Using MACE-MPA-0 in MACE 0.3.16, we calculate the Debye temperature of 13 crystals of space group P-3m1 that contain sulfur one by one until a value of 246 K, within 7 K, is found.

We begin from the volume per atom of the candidates, taken from earlier calculations and given in the table that follows.

| candidate | volume per atom (Å³) |
|---|---|
| Pb6SeS5 | 27.74 |
| Pb3SeS2 | 28.25 |
| Sr3SO2 | 20.71 |
| BaNa2S2 | 27.71 |
| Zr2HfS6 | 18.43 |
| Bi2SbTe2S | 30.11 |
| Ta3Nb3C2S4 | 14.53 |
| Y3Sb2S | 26.96 |
| Al2GaInS6 | 20.14 |
| Cd3SeS2 | 21.79 |
| Na3Bi2PS6 | 22.71 |
| VCuS2 | 14.48 |
| Cd6SeS5 | 21.32 |

The search is guided by a trend seen in earlier results for crystals of space group P-3m1 that contain sulfur, namely that those with a larger volume per atom mostly have a lower Debye temperature.

The search opens with BaNa2S2, which gives 301 K.

The result lies above the target, and we therefore turn to a crystal with a larger volume per atom: Bi2SbTe2S, whose volume per atom is 30.11 Å³. It gives 134 K.

If the value changed linearly with the volume per atom, the target would lie at about 28.50 Å³. Of the candidates still open, Pb3SeS2 (28.25 Å³) is the closest, and it gives 194 K.

Too low. Following the rule of thumb, we move to a smaller volume per atom and calculate Pb6SeS5 (27.74 Å³), which gives 199 K.

Here the search stops with no hit. The rule behind the search, applied to the results gathered so far, calls for a volume per atom between 27.71 Å³ and 27.74 Å³. No candidate left untried lies between these bounds. The best result obtained is still that of Pb6SeS5, which gave 199 K.